Our question concerns KI (rock salt): which pressure yields a bulk modulus of 21.41 GPa within 0.90 GPa? We proceed by running PET-OMAD-S calculations in UPET. Calculations are available only at 0, 1, 2, 3 and 4 GPa, so the answer has to be one of these settings.

Starting at 4 GPa, we find 30.12 GPa. Too high at the outermost setting: the remaining candidates all lie on one side. Moving to 3 GPa, we obtain 26.54 GPa. The linear estimate from the last two runs is about 1.6 GPa. The nearest setting we can use is 2 GPa, giving 21.32 GPa. That is close enough to 21.41 GPa, and the search stops after three runs.